**Selecting from crystals of space group P4/mmm by effective electron mass**

Which of 13 crystals of space group P4/mmm has an effective electron mass of 0.346 mₑ, to within 0.020 mₑ? We calculate the effective electron mass with PBEsol in VASP, one candidate at a time. Below is the band gap of each candidate, taken from earlier calculations.

| candidate | band gap (eV) |
|---|---|
| BaSrLi2Cl6 | 4.145 |
| KYSn2O6 | 1.478 |
| MgPbF4 | 3.602 |
| BaSrF4 | 6.426 |
| YScAl2N4 | 0.366 |
| BaSr2Sn3O9 | 1.105 |
| Ba2TeS | 1.585 |
| Sr3ZrHf2O9 | 3.447 |
| K2IBr | 4.007 |
| CaZnGe2O6 | 0.959 |
| La2YScO6 | 1.833 |
| CsKSn2Cl6 | 0.538 |
| Ba2AlSbO6 | 0.376 |

We let earlier results for crystals of space group P4/mmm guide the choice. In those, a larger band gap mostly came with a larger effective electron mass.

Starting with BaSr2Sn3O9, we obtain 0.186 mₑ. The result is below the target. We therefore try La2YScO6, with a larger band gap of 1.833 eV, and obtain 0.780 mₑ. A linear estimate from the last two results points to a band gap of about 1.301 eV. Of those left, KYSn2O6 is nearest at 1.478 eV. It gives 0.221 mₑ. Too low, then, and so the next candidate should have a larger band gap. We take Ba2TeS (1.585 eV) and find 0.359 mₑ. This is the crystal we were looking for, and the search ends here after four runs.